The strain normal to the plane of Si13Ge (R3m) depends on the biaxial strain in the (0001) plane. We look for the biaxial strain in the (0001) plane that gives -1.04 %, within 0.10 %. For this we run Tersoff calculations in LAMMPS. The calculations can be done only at -2, -1, +1 and +2 %.

At -1 %, the first run gives 0.55 %. The last result was too high. The next step follows from the fact that a crystal that is stretched in a plane usually gets thinner across it. We therefore try +2 %. The run gives -1.01 %. The value lies within the tolerance. We stop after two runs.